We searched for the biaxial strain in the (001) plane that gave Zr2TiWSi4 (Pm) a volume per atom of 16.343 Å³, within 0.020 Å³. The calculations used PET-OMat-S in UPET. Runs were possible only at 0, +0.75, +1.5 and +2.25 %.

A first run at +0.75 % came out at 16.211 Å³.

The current value was too low. The next step followed from the fact that stretching a crystal usually gives it more volume. We chose +2.25 %. It gave 16.471 Å³.

A linear estimate put the target at about +1.51 %. The next run used +1.5 %, the nearest setting. Result: 16.346 Å³.

The result was close enough to the target of 16.343 Å³. The search ended after three runs.

The runs were as follows, in order.

| strain (%) | volume per atom (Å³) |
|---|---|
| 0.75 | 16.211 |
| 2.25 | 16.471 |
| 1.5 | 16.346 |